## A search over the strain along [11-20] under uniaxial stress for a target Fermi velocity of Sc2AsTe (R-3m)

The target is a Fermi velocity of 4.230 ×10⁵ m/s for Sc2AsTe (R-3m), with a tolerance of 0.010 ×10⁵ m/s. The setting to be varied is the strain along [11-20] under uniaxial stress. All runs use BEEF-vdW in VASP. Calculations are available only at the following settings: 0, +1, +2 and +3 %.

The first setting is +2 %. It gives 4.097 ×10⁵ m/s. The result lies too low. A single run cannot tell us the direction. A second run at 0 % gives 4.226 ×10⁵ m/s. This is within the tolerance. No further run is needed.